# Selection among crystals that contain lead by band gap

Objective: identify which of 10 crystals that contain lead has a band gap of 3.218 eV, within 0.070 eV. The band gap is calculated with PBEsol in GPAW, one candidate at a time.

For each candidate, formation energy is already available from earlier calculations:

```json
[
  {"candidate": "GeSnPb2S6 (Amm2)", "formation energy (eV/atom)": -0.38},
  {"candidate": "Zn2Pb4TeSe4S (Amm2)", "formation energy (eV/atom)": -0.37},
  {"candidate": "Cs2Pb2BrCl5 (Cmmm)", "formation energy (eV/atom)": -1.53},
  {"candidate": "SrHf2PbO6 (P4/nbm)", "formation energy (eV/atom)": -2.98},
  {"candidate": "ZnPbSeS (P4/mmm)", "formation energy (eV/atom)": -0.35},
  {"candidate": "Li2GePbSe4 (I-4)", "formation energy (eV/atom)": -0.62},
  {"candidate": "SiPbO4 (Pmn2_1)", "formation energy (eV/atom)": -1.62},
  {"candidate": "HgPbSeS (P4/mmm)", "formation energy (eV/atom)": -0.32},
  {"candidate": "ZrRuPb2O6 (Fm-3m)", "formation energy (eV/atom)": -1.77},
  {"candidate": "CsAgPb2Br6 (P4/mmm)", "formation energy (eV/atom)": -0.85}
]
```

Among crystals that contain lead, formation energy and band gap mostly move in opposite directions in earlier results: a higher formation energy goes with a smaller band gap. The search uses this. The search starts with ZrRuPb2O6, which gives 0.000 eV. Since the value falls short of the target, SrHf2PbO6 is chosen next for its lower formation energy of −2.98 eV/atom. Result: 3.215 eV. The target of 3.218 eV is met by this crystal, and the search stops here.